The aim was to find the biaxial strain in the (001) plane at which the density of Ba2ZrRuO6 (Fm-3m) reached 6.68 g/cm³, within 0.01 g/cm³. This was determined by calculations with SevenNet-0 in SevenNet. No settings other than -3, -2, -1 and 0 % could be used for the runs.

At -3 %, the initial calculation yielded 6.75 g/cm³. The current value was too high, and because stretching a crystal usually lowers its density, the search turned to the side this implied. At -2 % the result was 6.68 g/cm³. The value was within the tolerance, so the search concluded after two runs.